In search of the right biaxial strain in the (001) plane: the in-plane stress of BaSi (Cmcm)

Calculations with PBEsol, performed in VASP, are used to locate the biaxial strain in the (001) plane at which BaSi (Cmcm) has an in-plane stress of 1.047 GPa, within 0.200 GPa. Within this study, a crystal can be computed at -3, -1.5, +1.5 and +3 % only.

The first run, at -1.5 %, gives -1.250 GPa. It is well established that more stretching needs more tensile stress. As the current result was too low, the setting +3 % was the sensible next choice, and it returned 2.172 GPa.

Drawing a straight line through the last two points places the target near +1.5 %. The run is made at +1.5 %, the nearest possible setting, and returns 1.133 GPa. With this result inside the tolerance, the search is complete after three runs.